I search for the pressure that gives HfGeSnC (R3m) a lattice parameter a of 3.710 Å (tolerance 0.003 Å), calculating with PET-OMat-S in UPET 0.3.1. The settings available to me are 0, 1, 2 and 3 GPa, and no others.

Run 1, at 3 GPa, gives 3.663 Å. Pressure usually shortens the lattice parameters. With the current value too low, that points me to 2 GPa, and the run there gives 3.684 Å. A straight line through the last two runs reaches the target at about 0.8 GPa. The nearest available setting is 1 GPa, which gives 3.709 Å. The result matches the target of 3.710 Å closely enough, so I end the search.